# Searching films that contain chromium for a target density of states near the Fermi level

One candidate at a time, calculations with PBEsol in Quantum ESPRESSO determine the density of states near the Fermi level until one of 8 films that contain chromium gives 0.40 states/eV per atom within 0.01 states/eV per atom. For each candidate, the mean nearest-neighbour distance is already known from earlier calculations:

```
candidate        crystal structure                    film  mean nearest-neighbour distance (Å)
CrB4(010)                     Pnnm                  10.9 Å                                 1.77
CrAl2FeGe2(001)              P-4m2                  23.0 Å                                 2.51
Cr2SeO3(100)                     –  9 Å, Se at the surface                                 1.92
CrSn2(0001)                 P6_422                   5.0 Å                                 2.82
CrFeNiCu(110)                 P4mm                   3.4 Å                                 2.34
CrPdSb2(10-10)               P-3m1                   3.5 Å                                 2.65
Cr3Te2S(10-10)                   –  10 Å, S at the surface                                 2.67
CrPdSiSb(10-10)                  –  7 Å, Si at the surface                                 2.52
```

Earlier results for films that contain chromium show that those with a larger mean nearest-neighbour distance mostly have a higher density of states near the Fermi level. This guides the choice of candidates.

The first result, for CrSn2(0001), is 0.61 states/eV per atom. The result exceeds the target. The search moves to a smaller mean nearest-neighbour distance and takes CrAl2FeGe2(001) (2.51 Å), which gives 0.53 states/eV per atom. A straight line through the last two results reaches the target at a mean nearest-neighbour distance near 2.01 Å. Nearest among those left is Cr2SeO3(100) (1.92 Å), with a result of 0.42 states/eV per atom. The last two results, joined by a straight line, point to a mean nearest-neighbour distance of about 1.81 Å. CrB4(010) (1.77 Å) lies nearest and gives 0.30 states/eV per atom. The search ends without a match. The results so far and the rule that guides the search place the wanted crystal at a mean nearest-neighbour distance between 1.77 Å and 1.92 Å, but no untried candidate falls in that range. The closest result belongs to Cr2SeO3(100), at 0.42 states/eV per atom.